## Finding a target maximum zone-centre phonon frequency without LO shift among crystals of space group P-4m2

Using PW91 in SIESTA, we calculate the maximum zone-centre phonon frequency without LO shift of 13 crystals of space group P-4m2 one by one until one reaches 899.8 cm⁻¹, within 20.0 cm⁻¹.

The following table collects the mean nearest-neighbour distance of the candidates from earlier calculations.

| candidate | mean nearest-neighbour distance (Å) |
|---|---|
| B2AsN | 1.793 |
| ZrHfO4 | 2.078 |
| B2PN | 1.747 |
| YGaN2 | 2.101 |
| GaInP2 | 2.465 |
| Ga2SbAs | 2.580 |
| InBP2 | 2.205 |
| Zn2TeS | 2.456 |
| Mg2TeS | 2.600 |
| Ti2Pt2SiGe | 2.569 |
| AlInP2 | 2.453 |
| InAuP2 | 2.488 |
| Cd2TeS | 2.648 |

For crystals of space group P-4m2, previous results suggest a simple guide: where the mean nearest-neighbour distance is larger, the maximum zone-centre phonon frequency without LO shift is mostly lower. The candidates are picked with this in mind.

1. For InBP2, the first candidate, the calculated maximum zone-centre phonon frequency without LO shift is 630.1 cm⁻¹.
2. Since the result lies below the target, we turn to a crystal with a smaller mean nearest-neighbour distance. This is B2AsN, at 1.793 Å, and it gives 839.4 cm⁻¹.
3. That is too low, so the next candidate has a smaller mean nearest-neighbour distance: B2PN, with 1.747 Å. It gives 911.1 cm⁻¹.

With this result the search is complete, and this is the crystal that was looked for.